We search 13 crystals of three elements for a minimum direct gap of 2.30 eV, within 0.10 eV, calculating one candidate after another with HSE06@PBE as implemented in GPAW 26.7.0. The structures used here come from a prior relaxation with PBE. The candidates and their known mean atomic mass are as follows.

```
candidate	structure	mean atomic mass (u)
Ba2ZnBi2	Ibam	151.60
CsPbF3	I4/mcm	79.42
Ag2Si2O5	P2	39.10
Al4As3P	Cm	45.46
Sr2NCl	R-3m	56.17
SiGe3O8	P3m1	31.16
Ga4AsP3	P-43m	55.84
Hf2GeN4	P2_1/m	69.38
Al4Sb3As	P-43m	68.52
GaPO4	C222_1	27.45
SnSiO4	P-3m1	35.13
MgZn5Te6	Cm	93.07
PbSnS2	Pmc2_1	97.51
```

Earlier results for crystals of three elements show that those with a higher mean atomic mass mostly have a smaller minimum direct gap, which helps guide the choice here.

Our first calculation, for SnSiO4, yields 3.51 eV. That is too high, so we turn to a crystal with a higher mean atomic mass: Al4Sb3As, whose mean atomic mass is 68.52 u. It gives 1.46 eV. A linear estimate through the two most recent results gives a mean atomic mass of about 54.84 u. Of the candidates still available, Ga4AsP3 lies nearest at 55.84 u, and its result is 1.92 eV. From a linear estimate based on the last two results, the target lies at a mean atomic mass of about 45.37 u. Among those left, Al4As3P is nearest (45.46 u) and gives 2.44 eV. No untried candidate has a mean atomic mass between 45.46 u and 55.84 u, which is where the results so far and the search rule place the wanted crystal. The search therefore ends here without a hit, with Al4As3P closest at 2.44 eV.